Which of the crystals of four elements has the wanted effective hole mass

Sought is a crystal among 10 crystals of four elements whose effective hole mass lies within 0.1 mₑ of 2.7 mₑ. Calculations use r2SCAN in VASP, one candidate after another.

Given data: the minimum direct gap of every candidate, taken from earlier calculations.

```json
[
  {"candidate": "Zn3CdSeS3", "structure": "Amm2", "minimum direct gap (eV)": 1.601},
  {"candidate": "Al4SbAsP2", "structure": "I-42m", "minimum direct gap (eV)": 1.403},
  {"candidate": "AlGa2As2P", "structure": "I-4m2", "minimum direct gap (eV)": 1.815},
  {"candidate": "Lu2TaNbO8", "structure": "Immm", "minimum direct gap (eV)": 2.838},
  {"candidate": "AlB4P4N", "structure": "R3m", "minimum direct gap (eV)": 2.296},
  {"candidate": "K2CaSiO4", "structure": "I-42m", "minimum direct gap (eV)": 4.377},
  {"candidate": "Al2Ga2As3P", "structure": "Cm", "minimum direct gap (eV)": 1.506},
  {"candidate": "ZnAg2SiTe4", "structure": "I-4", "minimum direct gap (eV)": 1.060},
  {"candidate": "YSc2GaN4", "structure": "P4/mmm", "minimum direct gap (eV)": 0.685},
  {"candidate": "CsMgBiH6", "structure": "P3m1", "minimum direct gap (eV)": 3.428}
]
```

Guide for the choice: in earlier results for crystals of four elements, the effective hole mass is mostly larger where the minimum direct gap is larger.

Candidate one, Zn3CdSeS3, has an effective hole mass of 0.4 mₑ. The result lies below the target, so K2CaSiO4, whose minimum direct gap is larger at 4.377 eV, is tried. It gives 2.7 mₑ. Match found. The search is complete after two runs.